### The minimum optical phonon frequency of crystals that contain arsenic: a targeted search

Which of 8 crystals that contain arsenic has a minimum optical phonon frequency of 60.69 cm⁻¹, within 4.00 cm⁻¹? We answer this by calculating one candidate at a time with PBEsol in the unnamed plane-wave code. We begin from values obtained in earlier calculations. The volume per atom of each candidate is shown below.

| candidate | volume per atom (Å³) |
|---|---|
| KMnCoAs2 (I-4m2) | 19.38 |
| Al2In3As5 (R3m) | 25.96 |
| AlIn3As4 (P3m1) | 26.76 |
| WAs2 (I4/mmm) | 17.67 |
| CdSnAsP (R3m) | 26.61 |
| AlIn3As4 (Cm) | 26.71 |
| Nb6As5P (P-62m) | 16.87 |
| NbAs (I4_1md) | 17.14 |

Previous results for crystals that contain arsenic suggest a rule we can use here: a larger volume per atom mostly comes with a lower minimum optical phonon frequency. We pick candidates accordingly.

We begin with Nb6As5P. Result: 133.16 cm⁻¹. We are above the target and go to a larger volume per atom: the calculation for Al2In3As5, with a volume per atom of 25.96 Å³, yields 32.98 cm⁻¹. That is too low, so a crystal with a smaller volume per atom is next: KMnCoAs2, with a volume per atom of 19.38 Å³. It gives 110.39 cm⁻¹. The search ends here without a match. The results so far and the rule that guided the search indicate that the wanted crystal should have a volume per atom between 19.38 Å³ and 25.96 Å³, but none of the untried candidates falls in that range. The closest result came from Al2In3As5, with 32.98 cm⁻¹. In all, three runs were made.